## The share of Te replaced by Se at which BiSbTe3 (R3m) reaches a given density

The task here is to find the share of Te replaced by Se at which the density of BiSbTe3 (R3m) comes to 7.28 g/cm³, within 0.02 g/cm³. We answer it by calculation with PBE+D3(BJ) in VASP. Only a discrete set of settings can be examined here, namely 0, 16.7, 50, 83.3 and 100 %.

A first calculation at 83.3 % yields 6.99 g/cm³. That lies below the target, but from one point we cannot yet tell the direction. A second run at 50 % gives 7.10 g/cm³. Continuing in the same direction to 16.7 %, since the last step fell short, we find 7.22 g/cm³. By a linear estimate from the two latest runs the target lies at about 0 %, so the next run is made at 0 %, the nearest setting available. It gives 7.28 g/cm³. That is within the tolerance, and the search stops here.